Aim: find which of 15 crystals that contain aluminium reaches a band gap of 0.5 eV, give or take 0.1 eV. Method PBE, program CP2K, one crystal at a time. Before these calculations I had relaxed all crystal structures with PBEsol. The candidates with their known mean atomic mass:

| candidate | structure | mean atomic mass (u) |
|---|---|---|
| Al3GaB2N6 | P31m | 21.4 |
| ScAl2Ga3N6 | P31m | 32.7 |
| AlWAs | I4mm | 95.2 |
| Al5Ga3N8 | Cm | 28.5 |
| Al3BAs4 | Amm2 | 48.9 |
| AlInBN3 | Cm | 32.4 |
| Zr3Hf3Al2N2 | Amm2 | 89.1 |
| Al7InN8 | P4/mmm | 26.0 |
| AlNiRu2 | Heusler | 72.0 |
| TiAlBi2O6 | I4mm | 58.9 |
| Al2SbAs | F-43m | 62.7 |
| GaAlAs2 | Pmn2_1 | 61.6 |
| ScAlTeC | R3m | 52.9 |
| AlInP2 | R-3m | 50.9 |
| ZrAl2PbO6 | P4/mmm | 44.8 |

Among crystals that contain aluminium, a higher mean atomic mass has mostly gone with a smaller band gap in earlier results, so I let the mean atomic mass guide my choice. Run 1 is Al3GaB2N6, giving 3.9 eV. Above target, so I go to AlNiRu2, with a higher mean atomic mass of 72.0 u, and get 0.0 eV. Linear estimate: a mean atomic mass of about 65.5 u. Among the remaining crystals Al2SbAs comes closest at 62.7 u. It gives 0.5 eV. This is the crystal I was looking for, and the search ends after three runs.